The question is which of 12 fluorine-doped crystals has a change in volume per atom of 3.0 %, within 0.1 %. The change in volume per atom is calculated for one candidate at a time with PBEsol in GPAW 26.7.0.

From earlier calculations, the distances to the site's neighbours of the candidates are as follows.

```
candidate,crystal structure,defect,mean distance to neighbours (Å)
CdO,rock salt,"F-doped, cell of 32 atoms",2.43
SiGeO4,Cmmm,"F-doped, cell of 24 atoms",2.05
Ge2N2O,Cmc2_1,"F-doped, cell of 30 atoms",1.96
W3MoO12,P4,"F-doped, cell of 32 atoms",2.00
K2TiCuS4,P-6m2,"F-doped, cell of 32 atoms",3.07
La2O3,P-3m1,"F-doped, cell of 30 atoms",2.48
ZnO,I4/mmm,"F-doped, −0.8% biaxial strain in the (001) plane, cell of 32 atoms",2.24
Cd2SeS,R3m,"F-doped, cell of 28 atoms",2.67
Ba3Zr2O7,I4/mmm,"F-doped, cell of 24 atoms",2.32
TiGe3O8,Cmmm,"F-doped, cell of 24 atoms",2.09
TaNb5N6,Pmm2,"F-doped, cell of 24 atoms",2.29
ZrGaH3,Cmcm,"F-doped, cell of 30 atoms",2.19
```

For fluorine-doped crystals, earlier results point to a link: a larger distance to the site's neighbours usually comes with a smaller change in volume per atom. The search uses this as a guide.

1. First in line is F-doped CdO, whose change in volume per atom is 1.3 %.
2. Too low. Next comes F-doped Ge2N2O, whose distance to the site's neighbours is smaller, at 1.96 Å, and its result is 3.0 %.

That value lies close enough to 3.0 %, and this crystal ends the search after two runs.